**Finding the biaxial strain in the (0001) plane at which HfSnSe2S2 (P3m1) reaches a target strain normal to the plane**

The question here is at which biaxial strain in the (0001) plane the strain normal to the plane of HfSnSe2S2 (P3m1) reaches -1.1 %, within 0.2 %. Calculations with PET-OMat-S+D3(BJ) in UPET are used to answer it. Within this work, runs are possible at -3, -1.5, +1.5 and +3 % and at no other settings.

First, -3 % is tried, giving 2.0 %. It is known that a crystal that is stretched in a plane usually gets thinner across it. With the present value too high, the next run therefore uses +1.5 %, which yields -1.1 %. The run at +1.5 %, with -1.1 %, meets the target of -1.1 %. In all, two runs were needed.